**Setting the biaxial strain in the (11-20) plane to match a wanted density for AlGaB3N5 (R3m)**

At what biaxial strain in the (11-20) plane does AlGaB3N5 (R3m) reach a density of 4.10 g/cm³, to within 0.01 g/cm³? To find out, we run PET-OMat-S calculations in UPET 0.3.1 at several settings. The settings available for a run are -1.5, -0.75, 0, +0.75 and +1.5 %, and nothing in between.

To begin, we calculate at 0 %. The result is 4.15 g/cm³. We know that stretching a crystal usually lowers its density. With the current value too high, the workflow steps to +0.75 % and obtains 4.10 g/cm³. That is close enough to 4.10 g/cm³, and the search ends after two runs.